The question is which of 9 crystals of space group C2/m has a formation energy of −0.6310 eV/atom, within 0.0400 eV/atom. The formation energy is calculated with PBEsol in VASP, one candidate at a time.

Below is the mean atomic mass of each candidate, which is already known.

```
candidate  mean atomic mass (u)
VCrB2                      31.1
NaFeS2O8                   22.6
AuPd3Sn4                  123.9
Ta5Cr2WN8                  81.5
TaNbRuO6                   52.3
BaW2Se6                   108.8
Ta3NbC4                    85.5
ZrRuN2                     55.1
NbVC2                      42.0
```

In earlier results for crystals of space group C2/m, the formation energy was mostly higher where the mean atomic mass was higher. I took this as the guide for the search.

The search begins with ZrRuN2, whose formation energy is −0.9389 eV/atom. That is too low, so the next candidate has a higher mean atomic mass: Ta5Cr2WN8, at 81.5 u. It gives −0.9249 eV/atom. Too low. I moved to a higher mean atomic mass with BaW2Se6 (108.8 u), which gives −0.6104 eV/atom. This crystal is the one being sought, so the search ends after three runs.